In this part I wanted to find out at which biaxial strain in the (001) plane the volume per atom of TaMoS4 (Pm) reaches 18.1 Å³, within 0.1 Å³. To answer this I ran calculations with PBE+D3(BJ) in GPAW 26.7.0. The settings available to me were -2.4, -1.2, 0, +1.2 and +2.4 %, and no others.

At 0 %, where I began, the value came out as 17.8 Å³. Because stretching a crystal usually gives it more volume, and my value was too low, I tried +2.4 % next and obtained 18.5 Å³. A straight line through the last two runs reaches the target at about +1.0 %. The nearest setting I could use was +1.2 %, and it gave 18.1 Å³. I reached the target at +1.2 % with a value of 18.1 Å³, after three runs.